Finding the share of Mg replaced by Zn that gives MgO (rock salt) a chosen shear modulus

This section follows a search for the share of Mg replaced by Zn at which the shear modulus of MgO (rock salt) equals 94 GPa within 3 GPa, using PBEsol in VASP. The calculations can only be run at the following settings: 0, 25, 50, 75 and 100 %.

We start at 75 % and obtain 82 GPa. We are below the target, and with only one run the way forward is not clear. At 50 % the value is 96 GPa. This agrees with the target within the tolerance, which concludes the search.